Aim: find among 9 crystals of space group Immm that contain selenium one whose density is 3.69 g/cm³, within 0.20 g/cm³. Candidates are run one by one with PBE in VASP. The mean atomic mass of every candidate is already known and is listed below.

```
candidate	mean atomic mass (u)
Ca2SiSe6	64.7
In2PtSe2	116.5
MgCdSeS2	56.0
Nb2PdSe5	85.9
GeSn2Se3	91.2
YSe2	82.3
HgPtSeF3	88.6
Mg3Se	38.0
GaInSe	87.8
```

Among crystals of space group Immm that contain selenium, a higher mean atomic mass has mostly gone with a higher density in earlier results. The search uses this as a guide.

We begin with GeSn2Se3. Its density is calculated as 5.80 g/cm³. Too high. Moving to a lower mean atomic mass, we try Ca2SiSe6 (64.7 u), which gives 3.35 g/cm³. That is too low, so a crystal with a higher mean atomic mass is next: YSe2, whose mean atomic mass is 82.3 u. It gives 5.26 g/cm³. Left the search there after three runs. On present results and the search rule, the wanted mean atomic mass lies between 64.7 u and 82.3 u, but no candidate left untried comes within those bounds. The nearest miss was Ca2SiSe6 at 3.35 g/cm³.